**Which of the crystals of space group I-4 has the wanted minimum optical phonon frequency**

Which of the 13 crystals of space group I-4 has a minimum optical phonon frequency of 25.6 cm⁻¹, within 6.0 cm⁻¹? We calculate the minimum optical phonon frequency of one candidate after another with PET-OMat-S+D3(BJ) in UPET. Earlier calculations provide the mean nearest-neighbour distance for each of the candidates, which we collect in the table below.

| candidate | mean nearest-neighbour distance (Å) |
|---|---|
| MgCdSn2As4 | 2.61 |
| TiSi5N8 | 1.75 |
| Hg5Te4Se | 2.76 |
| LiGeBS4 | 2.03 |
| TiCu2PbSe4 | 2.47 |
| MgCdPb2P4 | 2.55 |
| Ga4SbAs5 | 2.50 |
| CsZnPS4 | 2.28 |
| Mg2SiSnN4 | 1.88 |
| Al4SeC2S | 2.07 |
| YScGa2N4 | 2.03 |
| AlGaCu2Te4 | 2.57 |
| ZnAgPS4 | 2.16 |

Within crystals of space group I-4, those with a larger mean nearest-neighbour distance have in earlier results mostly shown a lower minimum optical phonon frequency, so the mean nearest-neighbour distance serves as a guide when choosing among the candidates. MgCdPb2P4 is calculated first, and its minimum optical phonon frequency is 45.5 cm⁻¹. The result is too high, so we pick MgCdSn2As4, which has a larger mean nearest-neighbour distance of 2.61 Å. Its calculation gives 39.5 cm⁻¹. The value is too high. A larger mean nearest-neighbour distance should help, so we take Hg5Te4Se, whose mean nearest-neighbour distance is 2.76 Å, and obtain 22.2 cm⁻¹. This crystal satisfies the target of 25.6 cm⁻¹, which ends the search.